# Which of the crystals of space group P-3m1 has the wanted volume per atom

The aim is a volume per atom of 27.43 Å³, within 0.80 Å³, among 13 crystals of space group P-3m1. Each candidate gets its own r2SCAN calculation in VASP. For guidance, the table gives the known mean atomic mass of every candidate.

| candidate | mean atomic mass (u) |
|---|---|
| ZrTa2N3 | 82.5 |
| RuW2 | 156.2 |
| Ta5NbC6 | 89.1 |
| Ba2SO | 80.7 |
| In3Ni2 | 92.4 |
| Al7InAs8 | 56.4 |
| Ge2SnTe2Se | 99.7 |
| Hg2SnTe2Se | 142.3 |
| Sn3Te2Se | 115.1 |
| Ge3Te2Se | 92.0 |
| Pb3Te2Se | 159.3 |
| RuMo | 98.5 |
| CeCuSiH | 58.2 |

Earlier results for crystals of space group P-3m1 show that those with a higher mean atomic mass mostly have a larger volume per atom. This guides the choice among the candidates.

Starting with CeCuSiH, the result is 14.95 Å³.

The result lies below the target, so the search moves to a higher mean atomic mass. Sn3Te2Se, at 115.1 u, gives 30.40 Å³.

The linear estimate from the last two results is a mean atomic mass of about 104.2 u. Of the crystals left, Ge2SnTe2Se, at 99.7 u, is nearest, and it gives 26.80 Å³.

Close enough to 27.43 Å³. This crystal is the one, found after three runs.